A target surface energy among films that contain tin

This search goes through 17 films that contain tin for a surface energy of 0.869 J/m², within 0.070 J/m². r2SCAN calculations in the unnamed code treat one candidate at a time. The table lists the mean nearest-neighbour distance of each candidate, taken from earlier calculations.

```
candidate          crystal structure    film  mean nearest-neighbour distance (Å)
SnSiO4(110)                   C222_1  15.4 Å                                1.681
SrSnS2(010)                   P2_1/c   5.8 Å                                2.662
AuSn4(010)                      Ccce  11.8 Å                                2.846
Ni3Sn(100)                      Pmmn   8.4 Å                                2.522
GeSnSb2Te5(010)                   Cm  12.4 Å                                2.808
SnPbSe2(11-20)                  R-3m  17.3 Å                                2.815
GeSn4Te4Se(11-20)                R3m   6.5 Å                                2.772
NiCuAgSn(110)                  F-43m   8.9 Å                                2.598
Ca2SnO4(100)                    Pbam   5.7 Å                                2.105
SnO2(001)                       Pbcn   7.9 Å                                2.013
CdSn4Se5(100)                   I4/m  14.0 Å                                2.743
HfTiNi2Sn2(110)               Pmn2_1   7.6 Å                                2.502
Ag2SnTe2Se(010)               Cmc2_1  13.4 Å                                2.675
Sn3N4(0001)                   P6_3/m   3.5 Å                                2.011
LaGeSn(100)                    I-4m2   8.7 Å                                2.822
VSn2(010)                       Fddd   4.7 Å                                2.583
NiAuSn8(010)                    C222  17.5 Å                                2.701
```

Among films that contain tin, a larger mean nearest-neighbour distance has mostly gone with a lower surface energy in earlier results. The choice follows this trend. The first candidate is Ni3Sn(100), with a surface energy of 1.573 J/m². Above the target. AuSn4(010) has a larger mean nearest-neighbour distance, 2.846 Å, and gives 0.418 J/m². A linear estimate from the last two results gives a mean nearest-neighbour distance of about 2.719 Å. The closest remaining candidate is NiAuSn8(010), with 2.701 Å. It gives 0.398 J/m². Contrary to the guide, NiAuSn8(010) moves the result away from the target. Other factors besides the mean nearest-neighbour distance matter here. The search continues. Since the value is too low, VSn2(010) is tried next for its smaller mean nearest-neighbour distance of 2.583 Å. It gives 0.956 J/m². A straight line through the last two results puts the target at a mean nearest-neighbour distance of about 2.601 Å. NiCuAgSn(110) comes nearest among those left, at 2.598 Å, and gives 0.864 J/m². This crystal meets the target of 0.869 J/m², and the search ends after five runs.